This search looks for the share of Ni replaced by Ag at which AlNi (CsCl type) reaches a lattice parameter a of 3.1803 Å, within 0.0100 Å. I ran the calculations with r2SCAN in VASP 6.6.1. My runs are restricted to a fixed set of settings, namely 0, 25, 50, 87.5 and 100 %.

I began with a run at 0 %, which gave 2.8609 Å.

I started at the end of the available range and got a value that was too low. That leaves only the settings on one side, and I continued with 25 %, which gave 2.9460 Å.

The value moved the right way, but not enough. The next run, at 50 %, gave 3.0229 Å.

The direction was right, the step too small. At 87.5 % I obtained 3.1484 Å.

A straight line through the last two runs reaches the target at about 97 %. The nearest available setting is 100 %, which gave 3.1989 Å.

This search stops without a setting that meets the tolerance. The target of 3.1803 Å falls between the results of the adjacent settings 87.5 % and 100 %, and neither is close enough. The best available is 100 %, which gave 3.1989 Å. A linear estimate between them places the target at about 95 %.